The biaxial strain in the (0001) plane at which Ga4TeSe2S (R3m) has an in-plane stress of -1.49 GPa (tolerance 0.30 GPa) is determined from a series of PBE+D3(BJ) calculations with VASP. Calculations are available only at -2.4, -1.2, +1.2 and +2.4 %.

At -2.4 %, the calculation yields -2.78 GPa. It is known that more stretching needs more tensile stress. As the value so far is too low, the search continued with +1.2 %. The result was 1.18 GPa. By a linear estimate from the two latest runs, the target lies at about -1.2 %. The run is made at -1.2 %, the nearest possible setting, and gives -1.31 GPa. This meets the target within the tolerance. No further runs were made.